## On the pressure required for a given change in volume per atom of AlBN2 (Pmm2)

The question considered here is which pressure gives AlBN2 (Pmm2) a change in volume per atom of -11.78 %, to within 0.40 %. It is answered with rev-vdW-DF2 calculations carried out in VASP. The set of settings at which calculations were possible is limited to 2, 4, 6 and 8 GPa.

The starting point is 2 GPa, for which the calculation returns -4.84 %.

A value that is too high at an extreme setting leaves only one direction open. Accordingly, 4 GPa was examined next, and it gave -8.20 %.

Drawing a straight line through the two most recent results suggests about 6.1 GPa. The run is therefore made at 6 GPa, the nearest available setting, and yields -10.82 %.

The direction was correct but the step too small. A further run at 8 GPa yields -12.97 %.

No setting satisfies the requirement. The target, -11.78 %, falls between the results obtained with the neighbouring settings 6 GPa and 8 GPa, and neither is within the tolerance. Setting 6 GPa comes nearest, with -10.82 %. Interpolating linearly between the two gives approximately 6.9 GPa.